The target is a density of 4.95 g/cm³ for CdS (zinc blende), with a tolerance of 0.01 g/cm³. The biaxial strain in the (111) plane is varied between runs, each calculated with PBEsol in Quantum ESPRESSO 7.5. At settings other than -2.25, -1.5, -0.75 and 0 %, no runs could be done.

The calculation at 0 % serves as a starting point and gives 4.83 g/cm³.

It is known that stretching a crystal usually lowers its density. With the current value too low, the search therefore moves to -0.75 %, where the result is 4.87 g/cm³.

Drawing a straight line through the two most recent results gives an estimate of about -2.25 %. At the nearest available setting, -2.25 %, the value is 4.95 g/cm³.

The result therefore agrees with the target of 4.95 g/cm³ within the tolerance, and no further run is needed.